Calculations with PBEsol in VASP determine the biaxial strain in the (0001) plane that brings the mean nearest-neighbour distance of Ti2Ga (P6_3/mmc) to 2.584 Å within 0.003 Å. Calculations can be run at -4.5, -3, -1.5 and 0 % and at no other settings.

At −1.5 %: 2.600 Å. −3 % comes next, because the value is too high and stretching a crystal usually moves its atoms apart. It yields 2.583 Å. The search is complete after two runs, as this result lies within tolerance.